A density of 6.57 g/cm³ is wanted, within 0.30 g/cm³. The candidates are 15 crystals of space group Amm2. Each is calculated in turn, with MACE-MPA-0 in MACE. For each candidate, the mean atomic mass is known in advance. The values are as follows.

| candidate | mean atomic mass (u) |
|---|---|
| Ta2Nb3C2N3 | 70.67 |
| MgCuSn2H6 | 33.13 |
| Zr2HfTiPb4O12 | 71.48 |
| BaScSiGe | 70.75 |
| Ta2VCN2 | 75.48 |
| Ta2Mo2Si5Ge3 | 76.01 |
| SnPN3 | 38.34 |
| Ba3CaZn2N4 | 63.89 |
| WGeO5 | 48.07 |
| Li5PS4Cl2 | 22.07 |
| AlGaIn6Te8 | 112.90 |
| CoRu5Mo2 | 94.52 |
| Ge3Pb4C | 132.34 |
| Ti2SnPbO6 | 51.76 |
| MgSnSeC | 58.50 |

Earlier results are available for crystals of space group Amm2. They show that those with a higher mean atomic mass mostly have a higher density, and the candidates are chosen accordingly.

1. A first calculation is made for Ta2VCN2. It gives 11.31 g/cm³.
2. This is too high. So a crystal with a lower mean atomic mass is taken next: Li5PS4Cl2, with 22.07 u. It gives 1.92 g/cm³.
3. A linear estimate points to a mean atomic mass of about 48.52 u. Among the remaining crystals, WGeO5 is closest (48.07 u). For it, 6.09 g/cm³ is found.
4. The last two results are joined by a straight line. It meets the target near a mean atomic mass of 51.06 u. So Ti2SnPbO6 is taken, at 51.76 u, and gives 6.47 g/cm³.

The target of 6.57 g/cm³ is met by this crystal. The search stops here.